### Setting the biaxial strain in its plane to obtain a target mean nearest-neighbour distance for WS2 (single layer)

Our question concerns WS2 (single layer): what biaxial strain in its plane brings its mean nearest-neighbour distance to 2.4088 Å, give or take 0.0010 Å? To find out, we run PBEsol calculations in VASP 6.6.1. For this task, the runs have been set up at 0, +0.75, +1.5 and +3 % and at no other settings.

As a starting point we take 0 %, and the result is 2.3994 Å. Since the value is too low and stretching a crystal usually moves its atoms apart, there is no need to test settings on the other side. The next run, at +0.75 %, produces 2.4042 Å. Fitting a straight line through the last two runs, we expect the target at about +1.47 %, so the next run is at +1.5 %, the nearest possible setting. It gives 2.4092 Å. That is close enough to the target of 2.4088 Å, and the search stops after three runs.

Here are all the runs from this section, listed in the order they were carried out.

| strain (%) | mean nearest-neighbour distance (Å) |
|---|---|
| 0 | 2.3994 |
| 0.75 | 2.4042 |
| 1.5 | 2.4092 |